Here, optB88-vdW calculations in CP2K locate the strain along [001] under uniaxial stress that gives PbTe (rock salt) a density of 7.41 g/cm³ to within 0.01 g/cm³. Runs are possible at -2, -1, 0, +1 and +2 % only.

The initial setting is 0 %, and the result is 7.54 g/cm³. The value so far is too high. Since stretching a crystal usually lowers its density, the search moves to +1 %, which gives 7.48 g/cm³. The last two runs, joined by a straight line, point to about +2.2 %. The search takes +2 %, the nearest available, and obtains 7.41 g/cm³. The value falls within the tolerance of the target, which ends the search.